### Finding the biaxial strain in the (0001) plane at which Si2Ge (P-3m1) reaches a target density

We want the biaxial strain in the (0001) plane at which Si2Ge (P-3m1) has a density of 3.335 g/cm³. A tolerance of 0.010 g/cm³ is allowed. The runs use PBEsol in VASP. The setting is limited to a fixed set. It can take -2, -1, 0, +1 and +2 %, and nothing in between.

Starting at 0 % gives 3.419 g/cm³. So far the value is too high. Physics helps here: stretching a crystal usually lowers its density. The next run therefore uses +2 % and gives 3.312 g/cm³. So the answer lies between 0 % and +2 %. Next we try +1 %. Result: 3.365 g/cm³. Result: no setting works. +1 % and +2 % sit next to each other and bracket 3.335 g/cm³. Neither is close enough. The nearest is +2 % at 3.312 g/cm³. Interpolating linearly between them gives about +1.6 %.